Target for this series: an in-plane stress of 1.71 GPa for Ca2GeO4 (I4/mmm), within 0.40 GPa, by adjusting the biaxial strain in the (001) plane. Calculations are done with PBEsol in VASP. The accessible settings are limited to -1.5, -0.75, +0.75 and +1.5 %, and the answer is therefore confined to these values.

Starting at -0.75 %, the calculation yielded -1.98 GPa. The present result is too low, and because more stretching needs more tensile stress, the appropriate side of the range is clear. The next run, at +0.75 %, returned 1.82 GPa.

This result falls within the accepted tolerance around the target of 1.71 GPa. No further setting was tested. For a result of exactly 1.71 GPa, interpolation between the runs indicates about +0.707 %.